Selecting from crystals that contain lead a crystal with a required elastic constant C11

The target is an elastic constant C11 of 152.2 GPa, within 8.0 GPa, among 13 crystals that contain lead. Calculations with MACE-MPA-0 in MACE 0.3.16 were done for one candidate at a time. The table below lists the formation energy of each candidate, taken from earlier calculations.

```
candidate	structure	formation energy (eV/atom)
SrPbSe2	R-3m	-1.31
LiSnPb	P6_3/mmc	-0.10
RuPbO4	P-42_1m	-1.08
CaHf2Pb2	P4/nmm	0.19
CaPt6PbO8	Pm-3	-0.92
LiOsPb2O6	Fm-3m	-1.35
InAgPb2	P-6m2	0.09
BaAl2SiPb	P3m1	-0.17
LaPb3	Cu3Au type	-0.45
HfPbO3	cubic perovskite	-2.71
SnPbSeS	R3m	-0.48
Ag2SnPbO4	P-6m2	-0.80
FeCoCuPb	F-43m	0.43
```

Earlier results for crystals that contain lead show that those with a higher formation energy mostly have a lower elastic constant C11, and this was used to guide the choice of candidates.

The first candidate is HfPbO3, and its elastic constant C11 comes out as 318.5 GPa. The value is above the target, so the next candidate has a higher formation energy. This is RuPbO4 (−1.08 eV/atom), which gives 156.3 GPa. This is close enough to 152.2 GPa to meet the tolerance, so this crystal is the one that was wanted.